Wanted is the strain along [001] under uniaxial stress at which the mean nearest-neighbour distance of Ga3Sb2As (I-4m2) comes to 2.5701 Å, give or take 0.0004 Å. The answer comes from calculations with MACE-MPA-0+D3(BJ) in MACE. Runs are possible only at -2.4, -1.2, 0, +1.2 and +2.4 %.

The first run, at 0 %, gives 2.5683 Å. So far the value is too low. It is known that stretching a crystal usually moves its atoms apart. This points to +1.2 % as the next setting. The result is 2.5703 Å. This is within the tolerance of the target. The search ends with two runs in total. An exact value of 2.5701 Å would lie at about +1.08 %, by interpolation between the runs.